Finding the biaxial strain in the (111) plane that gives Ge (diamond) a target maximum zone-centre phonon frequency without LO shift

To find the biaxial strain in the (111) plane that brings the maximum zone-centre phonon frequency without LO shift of Ge (diamond) to 269.61 cm⁻¹ (within 0.90 cm⁻¹), I ran a series of PBE calculations with GPAW 26.7.0. The choice is limited to -2, -1, 0, +1 and +2 %, so any answer has to be one of those.

The first run, at -2 %, gives 289.34 cm⁻¹. Too high on the first try, and that try was already at one end of the range. So the remaining candidates all lie on one side, and the next run uses 0 %, giving 278.41 cm⁻¹. The linear estimate through the last two runs is about +1.6 %. Running the nearest setting, +2 %, gives 267.01 cm⁻¹. Since 0 % and +2 % bracket the target, I tried +1 %, which lies between them. That gives 271.71 cm⁻¹. This is a case where the available settings are simply too coarse. The results for the neighbours +1 % and +2 % bracket 269.61 cm⁻¹, but neither is within tolerance. The nearest is +1 %, at 271.71 cm⁻¹. A straight-line interpolation between the two suggests about +1.4 %.

The table below lists every run from above in the order it was carried out.

```
strain (%)	max. phonon at Γ, no LO shift (cm⁻¹)
-2	289.34
0	278.41
2	267.01
1	271.71
```